This section asks which biaxial strain in the (001) plane gives TiTaMo4 (P2/m) a volume per atom of 16.052 Å³, within 0.020 Å³. Each run is an r2SCAN calculation in VASP 6.6.1. Runs can be carried out at -1.5, -0.75, 0, +0.75 and +1.5 % but not in between or beyond these settings.

Our first run is at -0.75 % and gives 15.948 Å³. It is well established that stretching a crystal usually gives it more volume. With the current value too low, the sensible next choice is 0 %, and it yields 16.063 Å³. The result falls within the tolerance, which completes the search in two runs.